The task was to find which of 9 crystals of space group Cm that contain phosphorus had a band gap of 0.37 eV, within 0.05 eV. The band gap was calculated with PBE in GPAW 26.7.0 for one candidate at a time. All crystals had first been relaxed with PBEsol, and these structures were then used for the calculations. The known mean atomic mass of the candidates is listed in the next table.

| candidate | mean atomic mass (u) |
|---|---|
| Al4SbAs2P | 51 |
| Ga3In3SbAs2P3 | 77 |
| Ga6SbAs2P3 | 65 |
| AlSbP2 | 53 |
| AlGa3In2P6 | 54 |
| AlGa5As2P4 | 54 |
| AlGaIn4P6 | 62 |
| AlGa3P4 | 45 |
| Ga2In4As3P3 | 76 |

Earlier results for crystals of space group Cm that contain phosphorus showed that those with a higher mean atomic mass mostly had a smaller band gap, and this was used to guide the choice of candidates. The first candidate was AlGa3P4, with a calculated band gap of 1.54 eV. To bring the value down, a candidate with a higher mean atomic mass was needed. The choice was Ga6SbAs2P3, at 65 u, and its result was 0.36 eV. This identified the crystal that had been sought, so no more candidates were checked.